# Looking for the right density among crystals that contain copper

Which of these 14 crystals that contain copper has a density of 9.206 g/cm³, within 0.300 g/cm³? We find out by calculating density for one candidate after another with WC in SIESTA.

We already have the mean atomic mass for every candidate, listed below.

```
candidate           mean atomic mass (u)
Cu2S (Pn-3m)                       53.05
Cu3Pt (I4/mmm)                     96.43
GaCuO2 (R3m)                       41.32
In2Cu9Sn (P-3m1)                   76.69
Cu2HgGeTe4 (I-42m)                113.84
LaCuO2 (R-3m)                      58.61
Cu2PdSn (Heusler)                  88.06
CuAg2Sn3 (R-3c)                   105.90
CuHg2Bi (Heusler)                 168.43
MnCuO2 (C2/m)                      37.62
TlCuTe2 (P-4m2)                   130.78
Cu4Pt (R-3m)                       89.85
BaCu2Se2 (I4/mmm)                  84.47
Cu7Ag2Sn2Bi (P3m1)                 92.25
```

Here's a helpful pattern: among crystals that contain copper, the mean atomic mass and the density tend to rise together. A higher mean atomic mass mostly means a higher density. Starting with Cu3Pt, the result is 12.897 g/cm³. Too high. Next is Cu2S, whose mean atomic mass is lower at 53.05 u, and it gives 4.500 g/cm³. The linear estimate from the last two results says mean atomic mass should be about 77.36 u. We take In2Cu9Sn, with 76.69 u, the closest left, and get 9.247 g/cm³. This one meets the target of 9.206 g/cm³ within the tolerance, which makes it the crystal we were after.